For ZrRe2 (P6_3/mmc), the share of Zr replaced by Ti required to bring the density to 15.054 g/cm³, within 0.020 g/cm³, was established by a series of PBEsol calculations with CP2K. Runs can be performed only at the settings 0, 25, 50, 75 and 100 %, and no intermediate values are accessible.

A value of 14.747 g/cm³ resulted from the initial run at 75 %. The value was too low. To establish the direction of the change, a further run was carried out at 50 %, which gave 14.849 g/cm³. Since the previous change was insufficient though correct in direction, the next run was made further on, at 0 %, yielding 15.055 g/cm³. With this value, the target is reproduced within the tolerance, and the search was terminated. Exactly 15.054 g/cm³ would be reached at approximately 0.2 %, as estimated by interpolation between the runs.